## Target band gap for Al2GaInN4 (P-42m): a search over strain along [001] under uniaxial stress

At which strain along [001] under uniaxial stress does the band gap of Al2GaInN4 (P-42m) come to 1.861 eV, within 0.005 eV? Calculations with PBEsol, run in VASP, are used to settle this. Calculations are limited to a fixed set of settings, namely -1.6, -0.8, 0, +0.8 and +1.6 %.

Starting at 0 %, the workflow obtains 1.890 eV. The value lies above the target. Since one run alone does not reveal the direction, a second run is made at +0.8 %, which gives 1.864 eV. This result lies within the tolerance around the target of 1.861 eV, so the search stops here after two runs.